The minimum optical phonon frequency of Be (hcp) as a function of pressure

Calculations with PBEsol in VASP are used to answer one question: at which pressure does Be (hcp) reach a minimum optical phonon frequency of 481.93 cm⁻¹, within 0.90 cm⁻¹? Only a fixed set of settings can be run: 0, 1.5, 3, 4.5 and 6 GPa.

The first run, at 0 GPa, gives 467.90 cm⁻¹. The opening run, at one extreme of the settings, fell short of the target. Because of this, only settings on one side are left. We try 1.5 GPa next and obtain 472.54 cm⁻¹. A linear estimate from the last two runs puts the target at about 4.5 GPa. The closest setting we can use is 4.5 GPa, and it gives 481.36 cm⁻¹. That value is near enough to the target, so we stop after three runs.